Calculations with Quantum ESPRESSO 7.5 at the PBEsol level were used to find the biaxial strain in the (100) plane for which the minimum direct gap of MgSiN2 (Pna2_1) lies within 0.009 eV of 4.610 eV. Only a fixed set of settings could be run, namely -3, -2, -1 and 0 %.

I began at 0 %, which gave 4.496 eV.

Since the first result, taken at the outermost setting, was too low, only one direction was left to explore. The next run used -2 % and returned 4.652 eV.

According to a linear estimate, the target lies at about -1.5 %. The run at -1 %, as close to this as the settings allow, gave 4.605 eV.

The result meets the target of 4.610 eV within the tolerance, which ended the search after three runs.